Question: at which share of In replaced by Al does the bulk modulus of GaIn3Sb2As2 (Pmm2) reach 57.1 GPa, within 0.6 GPa? Calculations with PBEsol in VASP 6.6.1 answer it. Runs are available only at 0, 33.3, 66.7 and 100 %.

At 0 %, the first run gives 50.2 GPa.

The first run used the setting at the end of the range, and its value was too low. Only settings on one side remain. The next run uses 66.7 % and gives 57.3 GPa. That is close enough to 57.1 GPa. Search done after two runs.